For Si3C (P-4m2) I look for the biaxial strain in the (001) plane at which the density comes to 2.76 g/cm³, within 0.01 g/cm³, using Tersoff calculations in LAMMPS. I can only run the calculation at 0, +1.2, +2.4 and +3.6 %, so I will restrict the search to these settings.

I begin at 0 %, which gives 2.79 g/cm³.

I have a value that is too high. Because stretching a crystal usually lowers its density, the next setting to try is +2.4 %, and it yields 2.72 g/cm³.

If the value changed linearly, the target would be reached at about +1.0 %. The closest available setting is +1.2 %. It gives 2.75 g/cm³.

This is near enough to 2.76 g/cm³, and the search is finished.

The table below lists all the runs I have just described, in the order in which I made them.

| strain (%) | density (g/cm³) |
|---|---|
| 0 | 2.79 |
| 2.4 | 2.72 |
| 1.2 | 2.75 |